## Picking a crystal with a set effective hole mass from crystals of three elements

Here the task is to pick, out of 12 crystals of three elements, one whose effective hole mass is 1.18 mₑ, within 0.03 mₑ. Each candidate is run separately with optB88-vdW in CP2K 2026.2. The crystal structures had been relaxed with PBE+D3(BJ) before these calculations. For each candidate, the band gap is available from earlier calculations:

```
candidate	structure	band gap (eV)
HfPtS4	P2/m	0.704
Mo4SeS7	P3m1	0.592
Sn4Se3S5	Cm	0.705
Hf2TiS6	P-3m1	0.308
WMoSe4	C2/m	0.796
WMoS4	Pmma	0.762
Hf2Se3S	C2/m	0.506
Hf3SeS5	P3m1	0.517
AlB3N4	Pmm2	2.691
Al4SeS3	P3m1	1.357
Bi2SeO5	Aem2	2.753
WMo3Se8	Imm2	0.771
```

For crystals of three elements, earlier results suggest that a larger band gap usually comes with a larger effective hole mass, so the choice follows that trend. For Bi2SeO5, the first candidate, the calculation gives 1.62 mₑ. Since the result is above the target, I picked Al4SeS3, with a smaller band gap of 1.357 eV, and got 0.56 mₑ. Too low. Moving to a larger band gap, the next candidate is AlB3N4 at 2.691 eV, giving 1.18 mₑ. Close enough: this is the crystal that was wanted.